# Screening chlorine-doped crystals for a target maximum gap near the Fermi level

Aim: among 13 chlorine-doped crystals, find one with a maximum gap near the Fermi level of 2.9 eV, within 0.2 eV. Candidates are calculated one by one with PBE in the unnamed plane-wave code. Earlier calculations give the following change in volume per atom for the candidates.

| candidate | crystal structure | defect | change in volume (%) |
|---|---|---|---|
| LiF | rock salt | Cl-doped, cell of 54 atoms | 4.231 |
| GaCuSeS | Cc | Cl-doped, +0.75% biaxial strain in the (001) plane, cell of 32 atoms | 2.276 |
| LuScSi2O7 | C2 | Cl-doped, cell of 33 atoms | 5.203 |
| LaPO4 | I4_1/amd | Cl-doped, cell of 36 atoms | 3.483 |
| Ca2CdHgS4 | P3m1 | Cl-doped, cell of 32 atoms | 1.907 |
| ZrSn3S8 | R-3m | Cl-doped, cell of 48 atoms | 0.760 |
| Ge4Te3S | Cm | Cl-doped, cell of 32 atoms | 0.336 |
| Ba2ZrSnO6 | Fm-3m | Cl-doped, cell of 40 atoms | 4.834 |
| BiSbTe2Se | P-1 | Cl-doped, cell of 30 atoms | 0.083 |
| MgZn3O4 | P3m1 | Cl-doped, cell of 32 atoms | 4.411 |
| ZnSiO3 | C2/m | Cl-doped, cell of 30 atoms | 5.103 |
| Zn3CdSeS3 | Cm | Cl-doped, +1.6% biaxial strain in the (001) plane, cell of 32 atoms | 1.442 |
| Ba2SrHf3O9 | Cmmm | Cl-doped, cell of 30 atoms | 3.677 |

For chlorine-doped crystals, change in volume per atom and maximum gap near the Fermi level have mostly risen together in earlier results: a larger change in volume per atom, a larger maximum gap near the Fermi level. Candidates are picked accordingly.

The first candidate, Cl-doped MgZn3O4, gives 1.1 eV. A larger change in volume per atom should raise the result. Candidate Cl-doped LuScSi2O7 (5.203 %) gives 4.5 eV. A straight line through the last two results puts the target at a change in volume per atom of about 4.830 %. Nearest among those left: Cl-doped Ba2ZrSnO6 (4.834 %), giving 3.0 eV. That matches the target within tolerance. The search ends with this crystal.